# Which of the crystals that contain nickel has the wanted maximum atomic spin moment

Among 13 crystals that contain nickel, we look for one with a maximum atomic spin moment within 0.1 μB of 1.6 μB. Calculations with WC in SIESTA 5.4.2 are run for one candidate at a time. Before these calculations, the structures had been relaxed with PBEsol.

For each candidate the density of states near the Fermi level is already known from earlier calculations:

| candidate | DOS within 0.2 eV of the Fermi level (states/eV per atom) |
|---|---|
| Ni2CuRu (R3m) | 1.3 |
| CoNi (CsCl type) | 1.8 |
| CoNi2Cu (Pmm2) | 1.1 |
| NiCu2Ru (P4/mmm) | 1.4 |
| Cr2NiS4 (C2/m) | 0.5 |
| FeNi2Pt (Cmmm) | 1.0 |
| FeNi (R-3m) | 1.1 |
| MnNi6Pt (P4/mmm) | 1.5 |
| MnInNi2 (Heusler) | 0.7 |
| Ni2Pt (CdI2 type) | 1.6 |
| Ni3Pt (Cu3Au type) | 1.6 |
| NiPt (P4/mmm) | 1.5 |
| MnGaNi2 (I4/mmm) | 0.4 |

The choice is guided by earlier results for crystals that contain nickel, in which a higher density of states near the Fermi level mostly comes with a smaller maximum atomic spin moment. Our first choice is Ni3Pt, and its maximum atomic spin moment is 0.7 μB. Since the value is too low, we choose Ni2CuRu, whose density of states near the Fermi level is lower, at 1.3 states/eV per atom. Its result is 0.4 μB. The rule of thumb fails for Ni2CuRu, whose result moved away from the target. So the density of states near the Fermi level is not the whole story. We continue the search. To bring the value up, we pick a crystal whose density of states near the Fermi level is lower: FeNi2Pt, at 1.0 states/eV per atom. The result is 3.0 μB. The result is above the target. We therefore turn to a crystal with a higher density of states near the Fermi level, namely CoNi2Cu (1.1 states/eV per atom), and obtain 1.7 μB. With 1.7 μB, CoNi2Cu meets the target. In all, four runs were needed.